Screening crystals that contain sulfur for a target density

Goal: find which of 9 crystals that contain sulfur has a density of 7.932 g/cm³, within 0.200 g/cm³. The density is calculated for one candidate at a time with PBEsol+D4 in VASP. Each candidate is listed with its mean atomic mass, which is already known.

| candidate | mean atomic mass (u) |
|---|---|
| MgS (rock salt) | 28 |
| MnS (zinc blende) | 43 |
| MgS (wurtzite) | 28 |
| ZnS (wurtzite) | 49 |
| TlS (rock salt) | 118 |
| TaS2 (CdI2 type) | 82 |
| CS2 (Cmce) | 25 |
| MnS (rock salt) | 43 |
| ZnS (zinc blende) | 49 |

Guide for the choice: in earlier results for crystals that contain sulfur, mean atomic mass and density mostly rise together, a higher mean atomic mass with a higher density.

1. A first calculation for MgS (wurtzite) gives 2.112 g/cm³.
2. Since the value is too low, TaS2 is tried next for its higher mean atomic mass of 82 u. It gives 7.507 g/cm³.
3. To raise the result, the next crystal has a higher mean atomic mass: TlS, at 118 u. Its calculation gives 8.561 g/cm³.

Search closed without a match. The results so far and the search rule put the wanted mean atomic mass between 82 u and 118 u, but no untried candidate falls in that range. Closest: TaS2, at 7.507 g/cm³.